The aim is to find the pressure at which the density of La2HfPbO6 (R-3) reaches 8.08 g/cm³, within 0.02 g/cm³. This is determined by a series of r2SCAN calculations in VASP 6.6.1. Within this study, a crystal can be evaluated at 0, 1.5, 3 and 6 GPa only.

Starting at 0 GPa, one obtains 7.84 g/cm³. So far the value is too low. It is known that pressure raises the density. The search therefore moves to 3 GPa, and the result is 8.08 g/cm³. This agrees with the target of 8.08 g/cm³ within the tolerance, and the search ends after two runs.